The question for KNiF3 (cubic perovskite) is this: at which share of Ni replaced by Mg does its band gap come to 7.917 eV, within 0.200 eV? Calculations with r2SCAN0 in VASP will tell us. Before these calculations were made, the crystal structures had been relaxed with a different method, r2SCAN. The only settings at which we can run the calculation are 0, 25, 50, 75 and 100 %.

The first run, at 75 %, gives 8.749 eV.

That lies above the target. With only one run we do not yet know which way to move, so we add a run at 50 %, which yields 7.889 eV. That falls within the tolerance, so no further runs are needed, and the search is complete after two runs.